We seek the thickness of a film with (0001) faces that brings the work function of MoPb2 (P6_222) to 4.214 eV. The tolerance is 0.004 eV. Calculations use PBEsol in the unnamed code. Calculations are available only at 7.6, 10.1, 12.6 and 15.1 Å.

We start at 15.1 Å. This gives 4.132 eV.

The search began at an end of the available settings. That result falls short of the target. The next candidate is 10.1 Å, on the only side left. It yields 4.181 eV.

The change was in the right direction but too small. We go further, to 7.6 Å, and obtain 4.214 eV.

This value is close enough to 4.214 eV. The search is complete after three runs.